The question here: at what share of Ge replaced by Si does the density of Ge (diamond) reach 4.235 g/cm³, within 0.100 g/cm³? We answer it with PBEsol calculations in the unnamed plane-wave code. Only the settings 0, 37.5, 62.5, 87.5 and 100 % can actually be computed here.

Our first calculation is at 62.5 %, and it gives 3.552 g/cm³.
That is too low, and one run cannot tell us which way to go, so we try 87.5 % next. It gives 2.748 g/cm³.
Going by a straight line through the two latest runs, the target sits at about 41 %. We run at 37.5 % and obtain 4.293 g/cm³.
That is within the tolerance, so the search ends here after three runs.

All runs so far, listed in the order they were done:

\begin{tabular}{lr}
\hline
share replaced (\%) & density (g/cm³) \\
\hline
62.5 & 3.552 \\
87.5 & 2.748 \\
37.5 & 4.293 \\
\hline
\end{tabular}